## Screening of films that contain phosphorus by electron affinity

Which of 10 films that contain phosphorus has an electron affinity of 5.3 eV, within 0.1 eV? The electron affinity is calculated for one candidate at a time, with LDA in PySCF 2.15.1. Relaxation of the structures preceded these runs and used PBEsol. The band gap of each candidate is known from earlier calculations. The table below lists them.

```
candidate	crystal structure	film	band gap (eV)
In4AsPN2(100)	–	8 Å, As at the surface	0.9
GaP(110)	zinc blende	7.7 Å	1.1
In2PN(100)	–	8 Å, P at the surface	0.8
RuP4(001)	P-1	18.6 Å	0.4
Al5As4P(100)	Imm2	8.0 Å	1.2
Al2InAs2P(100)	I-4m2	8.1 Å	1.0
Al2InAsP2(11-20)	P3m1	6.0 Å	0.5
In3As2P(110)	C222_1	17.1 Å	0.8
In4SbPN2(100)	–	8 Å, Sb at the surface	1.0
AlIn4P5(11-20)	R3m	4.1 Å	1.8
```

Guide for this search: among films that contain phosphorus, those with a larger band gap mostly have a smaller electron affinity. This comes from earlier results. The first candidate is AlIn4P5(11-20). Its electron affinity comes out as 3.9 eV. Too low. So the next pick has a smaller band gap. Al2InAsP2(11-20), with 0.5 eV, gives 5.3 eV. The target was 5.3 eV. This crystal meets it. No further candidates are needed.